Using the unnamed code and r2SCAN+rVV10, we sought the share of Sr replaced by Ba at which the distance to the site's neighbours of SrO2 (Cmcm) comes to 2.6344 Å, with a tolerance of 0.0006 Å. No setting other than 0, 6.25, 12.5 and 25 % can be run.

At 12.5 %, the starting value is 2.6364 Å.

That is too high, and one run does not show which way to go, so a second run follows at 6.25 %. It gives 2.6348 Å.

The result is within tolerance, which ends the search after two runs.